**A band gap to order: picking from crystals that contain gallium**

To find which of 16 crystals that contain gallium reaches a band gap of 2.286 eV, to within 0.100 eV, the candidates go through PW91 calculations in SIESTA 5.4.2 one at a time. The structures themselves come from an earlier relaxation with PBE. The following table lists the known mean atomic mass of each candidate.

```
candidate,mean atomic mass (u)
Ga2O3 (Ia-3),37.49
Ga2O3 (C2/m),37.49
AlGaAsN (P3m1),46.41
GaIn2Sb3 (Pm),110.77
Ga6P5N (C222),48.93
GaTlTeSe (P4/mbm),120.17
ScAl2Ga2In3O12 (R3),38.74
Ta2GaFe3 (P6_3/mmc),99.86
GaInO3 (R3c),46.51
LuGaO3 (I4/mcm),58.54
ZnGa2S4 (I-4),47.58
Ga3Pd5 (Pbam),92.66
GaCoW2 (Heusler),124.08
GaInTeSe (Fmmm),97.78
Al5Ga2BN8 (P3m1),24.83
AlGaIn2S6 (R3),51.87
```

A pattern from earlier results for crystals that contain gallium helps here: those whose mean atomic mass is higher mostly have a band gap that is smaller.

First up is GaIn2Sb3, which gives 0.000 eV.

The value falls short, which calls for a lower mean atomic mass. Next comes ZnGa2S4, with 47.58 u, and it yields 2.307 eV.

That is close enough to the target to end the search, after two runs, with this crystal.